Pressure required for a target change in volume per atom in ZnGeN2 (Ima2)

The pressure at which the change in volume per atom of ZnGeN2 (Ima2) reaches -21.984 %, within 2.000 %, is sought by calculations with r2SCAN in VASP 6.6.1. Only the settings 5, 10, 15 and 20 GPa are available for runs.

A first run is made at 20 GPa and gives -25.839 %. 15 GPa was chosen next and gave -16.692 %. It was selected because the first run, made at an extreme setting, gave a value that was too low, which leaves only the settings on one side. Neither 15 GPa nor 20 GPa gives a result within the tolerance, although the target of -21.984 % lies between them and no setting exists between the two. The best of them is 20 GPa, at -25.839 %. A straight line between their results meets -21.984 % at about 17.9 GPa.